Searching crystals of space group I-4m2 for a target volume per atom

Goal: find, among 13 crystals of space group I-4m2, a crystal whose volume per atom is 30.735 Å³ within 0.800 Å³. Calculations use LDA in CP2K 2026.2, one candidate at a time.

Already available for every candidate is the mean atomic mass, listed here.

| candidate | mean atomic mass (u) |
|---|---|
| YInMoSnS8 | 56.2 |
| GaIn2As3 | 87.4 |
| Si3GeC2 | 30.2 |
| GaIn2Bi3 | 154.4 |
| GaIn2P3 | 65.4 |
| SiSn | 73.4 |
| ZrGeO4 | 38.0 |
| Zn5TeSe4 | 77.0 |
| MgTi2Ga | 47.4 |
| ScGeBiTe4 | 119.6 |
| Al2GaSb3 | 81.5 |
| GaIn2Sb3 | 110.8 |
| GeBi2Te4 | 143.0 |

Guiding the choice: in earlier results for crystals of space group I-4m2, those with a higher mean atomic mass mostly had a larger volume per atom.

The search starts with ZrGeO4, whose volume per atom comes out at 12.100 Å³. Below target, so the next pick is GeBi2Te4, whose mean atomic mass, 143.0 u, is higher. Result: 32.079 Å³. Above target, so the next pick is ScGeBiTe4, whose mean atomic mass, 119.6 u, is lower. Result: 30.252 Å³. Found it. This crystal meets the tolerance after three runs.